The density of states near the Fermi level of films that contain zirconium and the selection of a candidate

In this section, 12 films that contain zirconium were searched for one with a density of states near the Fermi level of 0.58 states/eV per atom to within 0.03 states/eV per atom. The runs were made one after another with LDA in SIESTA 5.4.2. The mean nearest-neighbour distance of each candidate was known from earlier calculations and is listed in the following table.

```
candidate,crystal structure,film,mean nearest-neighbour distance (Å)
Zr9Si4As2(100),–,"11 Å, As at the surface",2.65
ZrNiSi2(010),Pmn2_1,11.4 Å,2.41
ZrAg(001),P4/nmm,6.5 Å,2.84
Zr3CN2(001),Immm,9.9 Å,2.21
Zr2AlNi(001),–,"8 Å, Al at the surface",2.55
Zr2NiPt(001),–,"8 Å, Pt at the surface",2.60
ZrTiSi2(110),Pmn2_1,9.7 Å,2.49
ZrTiZn(001),–,"11 Å, Zr at the surface",2.73
Zr9Si4C2(100),–,"11 Å, C at the surface",2.40
Zr2NiSi(001),–,"8 Å, Si at the surface",2.52
ZrIr3(111),Cu3Au type,6.9 Å,2.71
ZrNi(001),–,"8 Å, Ni at the surface",2.49
```

For films that contain zirconium, earlier work had found that the density of states near the Fermi level tended to be higher when the mean nearest-neighbour distance was larger. This served as a guide in choosing candidates.

The first candidate was ZrNiSi2(010), whose density of states near the Fermi level came out at 0.48 states/eV per atom.

The result fell short of the target, and a candidate with a larger mean nearest-neighbour distance was chosen, ZrTiSi2(110) at 2.49 Å. This gave 0.56 states/eV per atom.

The crystal examined last was accordingly the one being looked for.